For MgSiSbN (P3m1), the question is which strain along [0001] under uniaxial stress gives a maximum zone-centre phonon frequency without LO shift of 819.9 cm⁻¹ within 1.0 cm⁻¹. Each run is an RPBE calculation in VASP 6.6.1. The answer is limited to the computed settings, which are -2, -1, 0, +1 and +2 %.

The search begins at 0 % with a result of 834.4 cm⁻¹. Too high so far. A second run at +1 % fixes the direction and gives 828.1 cm⁻¹. The last two results, joined by a straight line, point to about +2.3 %. At +2 %, the nearest setting, the result is 820.4 cm⁻¹. The result meets the target of 819.9 cm⁻¹ within the tolerance. The search is complete.